Control of the biaxial strain in the (001) plane to set the mean nearest-neighbour distance of ScTaO4 (Cmmm)

The target is a mean nearest-neighbour distance of 1.9835 Å ± 0.0010 Å for ScTaO4 (Cmmm). The biaxial strain in the (001) plane is varied and each setting is evaluated with PBE in Quantum ESPRESSO. Calculations are available only at the following settings: -3.6, -2.4, -1.2 and 0 %.

The first run, at 0 %, gives 2.0075 Å. The current value is too high. Since stretching a crystal usually moves its atoms apart, the next run uses -2.4 % and gives 1.9906 Å.

From a straight line through the last two runs, the target lies at about -3.4 %. The run at -3.6 %, the closest available setting, gives 1.9830 Å. As this is within tolerance of the target value, no further runs are needed.